The search concerns WMoBr2N2 (P-6m2): which pressure gives a mean nearest-neighbour distance of 2.36 Å, within 0.01 Å? It is carried out with PBE+D3(BJ) in VASP. Runs are restricted to the settings 0, 5, 10, 15 and 20 GPa.

At 5 GPa, the first result is 2.34 Å.

The value so far is too low. Since pressure usually brings the atoms closer together, 0 GPa was run next. It gave 2.36 Å. With this, the target of 2.36 Å is matched within the tolerance. The search ends here.